For Al2GaInSbAsP2 (Cm), we look for the biaxial strain in the (010) plane at which the density comes to 4.39 g/cm³, allowing a deviation of 0.01 g/cm³. Each run uses PBEsol in VASP. Calculations are available only at the following settings: -3, -2, -1 and 0 %.

At 0 %, the first result is 4.28 g/cm³. The value so far is too low. Because stretching a crystal usually lowers its density, the next setting should lie on the side this indicates, so we try -2 %. It gives 4.39 g/cm³. Since this result is within the tolerance of the target, no further run is needed.